### Transverse speed of sound across crystals of four elements: search for a target value

Among 8 crystals of four elements, we look for a transverse speed of sound of 1.705 km/s, to within 0.090 km/s, running LDA in SIESTA for one candidate after another. Earlier calculations give the mean nearest-neighbour distance of each candidate:

| candidate | structure | mean nearest-neighbour distance (Å) |
|---|---|---|
| ZnCdRh4O8 | F-43m | 2.019 |
| AlCd2AgSe4 | I-42m | 2.476 |
| Sr2CaMoO6 | Fm-3m | 2.121 |
| AlCd2AgS4 | I-42m | 2.349 |
| LiAgGeN2 | P-4m2 | 2.014 |
| BaSnSO6 | F-43m | 1.859 |
| AlCd2AgTe4 | I-42m | 2.676 |
| Ba2GaSbO6 | P4/mmm | 2.137 |

For crystals of four elements, a larger mean nearest-neighbour distance has mostly gone with a lower transverse speed of sound in earlier results. The choice is guided by that.

First up: Sr2CaMoO6, with a transverse speed of sound of 3.385 km/s.

Above target, so the search moves to a larger mean nearest-neighbour distance: AlCd2AgTe4 at 2.676 Å gives 1.646 km/s.

This crystal is the one sought, matching 1.705 km/s. The search ends after two runs.